The goal is a density of states near the Fermi level of 0.223 states/eV per atom, within 0.030 states/eV per atom. The candidates are 10 films that contain tantalum. We calculate them one after the other with PBEsol, using the unnamed code. Earlier calculations give the mean nearest-neighbour distance of each candidate. The table lists them.

```json
[
  {"candidate": "Ta18Al19Ga2(10-11)", "crystal structure": "–", "film": "13 Å, Ga at the surface", "mean nearest-neighbour distance (Å)": 2.6278},
  {"candidate": "TaSiC2(11-20)", "crystal structure": "R3m", "film": "8.0 Å", "mean nearest-neighbour distance (Å)": 1.9014},
  {"candidate": "TaNb(010)", "crystal structure": "Cmmm", "film": "18.5 Å", "mean nearest-neighbour distance (Å)": 2.7954},
  {"candidate": "Ta5CoMo4(110)", "crystal structure": "–", "film": "9 Å, Co at the surface", "mean nearest-neighbour distance (Å)": 2.6439},
  {"candidate": "TaWMo2(110)", "crystal structure": "Heusler", "film": "6.7 Å", "mean nearest-neighbour distance (Å)": 2.6819},
  {"candidate": "Ta2WCN2(010)", "crystal structure": "Amm2", "film": "17.5 Å", "mean nearest-neighbour distance (Å)": 2.1693},
  {"candidate": "Ta2W2CN3(11-20)", "crystal structure": "P3m1", "film": "5.8 Å", "mean nearest-neighbour distance (Å)": 2.0803},
  {"candidate": "Ta3NbW(100)", "crystal structure": "–", "film": "7 Å, Nb at the surface", "mean nearest-neighbour distance (Å)": 2.6944},
  {"candidate": "TaSi2(11-20)", "crystal structure": "P6_222", "film": "4.0 Å", "mean nearest-neighbour distance (Å)": 2.5281},
  {"candidate": "TaNb2N3(11-20)", "crystal structure": "P-6m2", "film": "7.3 Å", "mean nearest-neighbour distance (Å)": 2.1274}
]
```

We use a trend from earlier results. In films that contain tantalum, a larger mean nearest-neighbour distance usually comes with a higher density of states near the Fermi level. We start with Ta3NbW(100). Its density of states near the Fermi level comes out as 1.030 states/eV per atom. The value is above the target. So the next crystal should have a smaller mean nearest-neighbour distance. TaSiC2(11-20) has 1.9014 Å, and it gives 0.236 states/eV per atom. The search ends here, after two runs. This is the crystal we looked for.